Matching a target density in In4SbAsP2 (R3m) by varying the biaxial strain in the (0001) plane

The density of In4SbAsP2 (R3m) is to be brought to 5.29 g/cm³, within 0.01 g/cm³. The required biaxial strain in the (0001) plane is found by runs with PET-MAD-S 1.6, done in UPET 0.3.1. No settings other than -0.8, 0, +0.8 and +1.6 % can be used for the runs.

The starting point is 0 %. There, 5.23 g/cm³ is found. -0.8 % is chosen next. The reason is that the current value is too low and stretching a crystal usually lowers its density. The run at -0.8 % gives 5.29 g/cm³. This lies within the tolerance of the target. The search is finished after two runs.